The question is at which biaxial strain in the (010) plane the band gap of Mo2TeSe3 (Pmm2) reaches 0.65 eV, within 0.02 eV. This is answered by calculations with PBE+D3(BJ) in VASP 6.6.1. Calculations can be carried out at -2.25, -1.5, -0.75 and 0 % only.

The first run, at 0 %, gives 0.68 eV. A result that is too high at the edge of the range leaves only one direction open. Accordingly, −0.75 % was chosen next, giving 0.64 eV. The result is close enough to the target of 0.65 eV, and two runs were needed in total. Interpolating between the runs, a value of exactly 0.65 eV is estimated at about −0.562 %.